# Which strain along [001] under uniaxial stress gives NbAlCoRu (P4mm) the maximum zone-centre phonon frequency without LO shift I wanted

The question is at which strain along [001] under uniaxial stress the maximum zone-centre phonon frequency without LO shift of NbAlCoRu (P4mm) reaches 377.51 cm⁻¹, within 2.00 cm⁻¹. I answered it with PBEsol calculations in VASP 6.6.1. Keep in mind that I can only compute at -1, 0, +1 and +2 %.

At +2 % the first calculation gives 363.03 cm⁻¹.

A run at one limit of the range gave a value that is too low. The search can only move inward from there. Next comes +1 %, with a result of 371.84 cm⁻¹.

Linearly, the last two runs point to about +0.4 %. I used 0 %, the nearest available setting, which comes out at 381.35 cm⁻¹.

Between the neighbouring settings 0 % and +1 %, the result crosses 377.51 cm⁻¹, yet both miss the tolerance. The best I have is 0 %, at 381.35 cm⁻¹. If you draw a straight line between the two, it reaches 377.51 cm⁻¹ at about +0.4 %.